Searching crystals of space group R-3 for a target mean nearest-neighbour distance

Which of these 10 crystals of space group R-3 reaches a mean nearest-neighbour distance of 2.02 Å, to within 0.04 Å? To find out, we run PET-OMat-S+D3(BJ) calculations in UPET, one crystal after another. The following table gives the mean atomic mass of each candidate, known before the search starts.

| candidate | mean atomic mass (u) |
|---|---|
| Li8PbO6 | 23.91 |
| AsI3 | 113.91 |
| Na2PtO6 | 37.45 |
| MgGeO3 | 28.99 |
| Li8SnO6 | 18.01 |
| Ba2LaRuO6 | 61.06 |
| MgSnO3 | 38.20 |
| MgPSe3 | 58.44 |
| MgSiO3 | 20.08 |
| BiI3 | 147.42 |

For crystals of space group R-3, earlier calculations suggest that mean atomic mass and mean nearest-neighbour distance tend to rise together. The choice of the next candidate follows this trend. Our first calculation is for Li8SnO6, with a result of 1.90 Å. Too low, so we pick a candidate with a higher mean atomic mass. MgGeO3 has 28.99 u and gives 1.91 Å. We need to go up, so we try MgSnO3, whose mean atomic mass of 38.20 u is higher. The calculation gives 2.05 Å. The result lies within the tolerance, which makes this crystal the answer.